Dependence of the in-plane stress of Al3GaO6 (R3) on biaxial strain in the (0001) plane

This section finds the biaxial strain in the (0001) plane giving Al3GaO6 (R3) an in-plane stress of 4.488 GPa, within 0.900 GPa, using LDA calculations in VASP 6.6.1. Calculations are available only at -1.5, -0.75, +0.75 and +1.5 %.

A first calculation at -1.5 % gives -8.914 GPa. Value so far: too low. Physically, more stretching needs more tensile stress. The search therefore moves to +0.75 %, with the result 4.148 GPa. This is within the tolerance, and the search ends.